Calculations with PBE in VASP determine the thickness of a film with (10-10) faces at which HfNbAlC (P-3m1) has a work function of 3.91 eV, to within 0.01 eV. Runs are available only at 5.5, 8.3, 11.1 and 13.9 Å.

The first run, at 5.5 Å, gives 4.25 eV. Run one sat at the edge of the available settings and came out too high. With one side left to search, 11.1 Å is next. Result: 3.91 eV. The target is 3.91 eV, and this result is within tolerance. The search ends after two runs.